Calculations with r2SCAN in GPAW 26.7.0 are used to find, among 9 crystals of space group P3m1 that contain tin, one whose volume per atom equals 21.34 Å³ within 0.20 Å³. One candidate is calculated at a time. Listed below is the mean atomic mass of each candidate, which is known beforehand.

```
candidate,mean atomic mass (u)
Ge2Sn,88.0
SiGe4Sn3,84.3
Ge4SnC,70.2
Si5Ge2Sn,50.5
Si11Sn,35.6
GeSnPb4,170.0
Si4GeSn3,67.6
Si3Ge2Sn,58.0
Ge6SnC,70.8
```

In earlier results for crystals of space group P3m1 that contain tin, the volume per atom was mostly larger when the mean atomic mass was higher. This tendency is used to select among the candidates.

1. GeSnPb4 is taken first. Its volume per atom comes out as 37.19 Å³.
2. As the result exceeds the target, the next candidate should have a lower mean atomic mass. Si5Ge2Sn, with 50.5 u, yields 22.41 Å³.
3. A straight line through the last two results puts the target at a mean atomic mass of about 41.8 u. Of the remaining candidates, Si11Sn comes nearest (35.6 u) and gives 21.25 Å³.

As the result falls within the tolerance, this crystal is the one the search was for.